Search for CdSe (zinc blende): at what thickness of a film with (110) faces is the electron affinity equal to 4.24 eV, within 0.03 eV? Each run is an r2SCAN calculation in VASP. Runs are available only at 4.4, 6.6, 8.8 and 11 Å.

Run 1 at 11 Å gives 4.31 eV.

Since the first value was too high and came from an end setting, the search can only move one way. It moves to 8.8 Å, which gives 4.22 eV. This meets the target of 4.24 eV. No further runs.